## How the biaxial strain in the (001) plane can be chosen to give TaNb3N4 (Pmm2) a required maximum zone-centre phonon frequency without LO shift

Here the aim is to adjust the biaxial strain in the (001) plane until the maximum zone-centre phonon frequency without LO shift of TaNb3N4 (Pmm2) comes within 2.0 cm⁻¹ of 582.9 cm⁻¹. Each run is a calculation with PBEsol in GPAW 26.7.0. The calculations can be carried out only at the following settings: 0, +1.5, +3 and +4.5 %.

A first calculation is made at 0 %. The result is 612.6 cm⁻¹. Since the first run sat at the edge of the available settings and its value was too high, the remaining settings all lie on one side. Of these, +1.5 % is tried next and gives 583.1 cm⁻¹. This lies within the tolerance, and we stop the search at this point.